### Determination of the share of Cu replaced by Zn that yields a prescribed lattice parameter a in AlGaCu2S4 (I-42m)

At which share of Cu replaced by Zn does the lattice parameter a of AlGaCu2S4 (I-42m) come to 5.385 Å, within 0.007 Å? This is determined below with r2SCAN in the unnamed code. The settings considered here are restricted to 0, 6.25, 10 and 25 %.

Starting at 10 %, the calculation gives 5.306 Å. This value is too low, and a single run does not show in which direction to proceed, so a second run is made at 6.25 %. It gives 5.286 Å. From a straight line through the two most recent results, the target is expected at about 24.8 %. The run is made at 25 %, the nearest available setting, and gives 5.388 Å. This lies within the tolerance, and the search was concluded after three runs.